We search 9 films that contain tellurium for an electron affinity of 3.549 eV, within 0.030 eV, calculating one candidate at a time with WC in Quantum ESPRESSO. Each crystal structure had been relaxed with PBE beforehand. Previous calculations supply the following values of band gap:

```
candidate          crystal structure                    film  band gap (eV)
CdPbTeSe(11-20)                  R3m                   6.5 Å           1.57
MgCd2Te3(11-20)                 P3m1                   9.3 Å           1.66
SnPbTeS(010)                      Cm                   8.8 Å           0.94
Al4TeSeC2(11-20)                   –  7 Å, Se at the surface           0.90
Al2TeC(11-20)                      –  7 Å, Te at the surface           0.78
PtTe2(10-10)               CdI2 type                   3.5 Å           0.41
MgTe(10-10)                 wurtzite                  16.0 Å           2.31
Bi2Sb2Te3Se3(010)                 Cm                   8.4 Å           1.08
Cd2HgTe3(100)                  I-4m2                   9.4 Å           0.99
```

The choice of candidate follows a pattern seen earlier for films that contain tellurium. Where the band gap is larger, the electron affinity is mostly smaller. The first candidate is SnPbTeS(010), with an electron affinity of 3.664 eV. The result is above the target. We turn to Bi2Sb2Te3Se3(010), whose band gap is larger at 1.08 eV, and obtain 4.142 eV. Contrary to the expectation from its band gap, Bi2Sb2Te3Se3(010) is further from the target. We continue with this in mind. Since the value exceeds the target, MgTe(10-10) follows, with a larger band gap of 2.31 eV. It yields 3.545 eV. MgTe(10-10) meets the target with 3.545 eV, after three runs.